We want to find the pressure at which Hf2TiO6 (Immm) has a mean nearest-neighbour distance of 2.1028 Å, allowing 0.0010 Å either way. Each run is a calculation with PBEsol in the unnamed code. Runs are available at 0, 2, 4 and 8 GPa and at no other settings.

Starting at 0 GPa, the calculation returns 2.1131 Å. A value that is too high can be corrected with some basic physics: pressure usually brings the atoms closer together. So we move to 2 GPa. This gives 2.1076 Å. From a linear estimate through the last two runs we get about 3.7 GPa, so we run at the nearest available setting, 4 GPa. It gives 2.1023 Å. That is within the tolerance, and no further runs are needed.